### Setting share of Mg replaced by Zn to reach a chosen shear modulus in MgO (rock salt)

For MgO (rock salt), the question is which share of Mg replaced by Zn yields a shear modulus of 75 GPa, within 3 GPa. The answer is sought through PBE calculations performed with GPAW. Calculations are available only at the following settings: 0, 25, 50, 75 and 100 %.

The run at 0 % returns 118 GPa.
An extreme setting was used for the first run, and the resulting value exceeded the target. The remaining settings all lie on one side of it. Of these, 25 % came next and gave 103 GPa.
A straight line through the last two runs reaches the target at about 72 %. The nearest available setting, 75 %, gives 76 GPa.
With this result inside the tolerance, the search stops.